## Setting the volume per atom of RbSO2F (P2_1/m) through adjustment of the biaxial strain in the (001) plane

This section determines, by PBEsol calculations in VASP 6.6.1, the biaxial strain in the (001) plane that brings the volume per atom of RbSO2F (P2_1/m) to 19.356 Å³ with a tolerance of 0.040 Å³. It should be borne in mind that the workflow permits runs at -1, 0, +1 and +2 % alone.

Starting at 0 % yields 19.097 Å³. It is known that stretching a crystal usually gives it more volume. With the present value too low, the search therefore moves to +1 %, which returns 19.383 Å³. With this the target of 19.356 Å³ is met to within tolerance, and no further runs are needed.